Goal: find the pressure at which the lattice parameter c of MnS (wurtzite) reaches 6.196 Å, within 0.007 Å. We run PBEsol calculations in GPAW 26.7.0. The setup allows runs at 0, 1.5, 3 and 4.5 GPa and at no other settings.

We start at 0 GPa and get 6.347 Å.

We know that pressure usually shortens the lattice parameters. With the value too high, the next setting is 1.5 GPa, and it returns 6.285 Å.

From the last two runs a straight line gives roughly 3.7 GPa. We take 3 GPa as the nearest setting. Result: 6.235 Å.

The linear estimate from the last two runs points to 4.2 GPa. We run at 4.5 GPa, the closest setting we have, and get 6.200 Å.

That lies close enough to 6.196 Å, and the search ends after four runs.